### Strain along [11-20] under uniaxial stress and the density of GaInN2 (P3m1)

The runs below seek the strain along [11-20] under uniaxial stress at which GaInN2 (P3m1) has a density of 6.636 g/cm³, within 0.006 g/cm³. All of them were carried out with PBEsol in VASP 6.6.1. The settings available for runs are -3, -2, -1 and 0 %, and each run uses exactly one of them.

The first run, at 0 %, gives 6.586 g/cm³. The value so far was too low, and since stretching a crystal usually lowers its density, the search moved to -2 %, which gave 6.649 g/cm³. The results at -2 % and 0 % bracket the target. The next calculation is therefore done at -1 %, in between, and yields 6.617 g/cm³. No setting met the tolerance. -2 % and -1 % are neighbouring settings whose results lie on either side of the target of 6.636 g/cm³, but neither comes close enough. The closer of the two is -2 %, with 6.649 g/cm³, and a straight line between the two results reaches the target at about -1.6 %.